### Looking for the pressure that gives ZrHfO4 (Pc) the wanted lattice parameter c

Looking for the pressure that puts the lattice parameter c of ZrHfO4 (Pc) at 5.0587 Å to within 0.0200 Å, using r2SCAN calculations in VASP 6.6.1. The available settings are limited to 0, 4, 8, 12 and 16 GPa, and the answer must be sought among these.

At 0 GPa the first run comes out at 5.2993 Å. 4 GPa is the next setting to try, since the current value is too high and pressure usually shortens the lattice parameters. It comes out at 5.2220 Å. A straight line through the last two runs hits the target at about 12.5 GPa. The nearest available setting is 12 GPa, which gives 5.0604 Å. This falls within the tolerance of the target, and the search ends after three runs.